The aim here is to find the share of O replaced by S at which the mean nearest-neighbour distance of ZrHfO4 (Cmmm) reaches 2.0847 Å, within 0.0200 Å. The calculations use PBE in CP2K. Calculations were possible only at 0, 25, 50, 75 and 100 %.

Our first run is at 75 %, and it comes out at 2.3268 Å. This is too high, but a single point does not show the direction, so we make a second run at 100 %. The result is 2.5221 Å. A straight line through the last two runs reaches the target at about 44 %. The nearest available setting is 50 %, which gives 2.2531 Å.

Drawing a straight line through the last two results, we expect the target at about 19 %. The nearest setting we can use is 25 %. It gives 2.1742 Å. The step helped but fell short, so we push on to 0 %. The result is 2.0939 Å. The result is within the tolerance, so the search is complete after five runs in total.